**Searching among crystals that contain aluminium for a crystal with a chosen onset of strong absorption**

Which of 8 crystals that contain aluminium has an onset of strong absorption of 2.1 eV, to within 0.1 eV? The onset of strong absorption is calculated for one candidate after another with TASK in VASP 6.6.1. As input, the calculations used structures previously relaxed with r2SCAN.

Listed here is minimum direct gap for the candidates, as found in earlier calculations.

| candidate | structure | minimum direct gap (eV) |
|---|---|---|
| AlGa4In3P8 | Pm | 1.84 |
| AlGa4In3Sb8 | Pm | 0.18 |
| La2AlInO6 | R-3 | 5.89 |
| AlGa4In3As8 | Pm | 0.84 |
| La2ScAlO6 | R-3 | 5.60 |
| La2AlGaO6 | R-3 | 5.67 |
| AlGa4In3N8 | Pm | 1.73 |
| LaAlO3 | R-3c | 5.26 |

For crystals that contain aluminium, earlier results indicate that onset of strong absorption is mostly higher where minimum direct gap is larger. The search uses this to pick candidates.

Starting with La2ScAlO6, the calculation gives 5.8 eV.

Since the result is above the target, AlGa4In3Sb8 is chosen next for its smaller minimum direct gap of 0.18 eV. Its result is 2.1 eV.

With this result the crystal that was looked for has been found.